The target is a mean nearest-neighbour distance of 1.891 Å for GaAlN2 (Pmc2_1), within 0.001 Å. The setting to vary is the strain along [010] under uniaxial stress. Each run uses PBEsol in the unnamed code. The choice of setting is limited to -3, -2, -1 and 0 %.

First run: -1 %. Result: 1.900 Å. The result is too high. Recall that stretching a crystal usually moves its atoms apart. We therefore try -3 % and get 1.891 Å. This is within the tolerance of the target value. We stop here after two runs.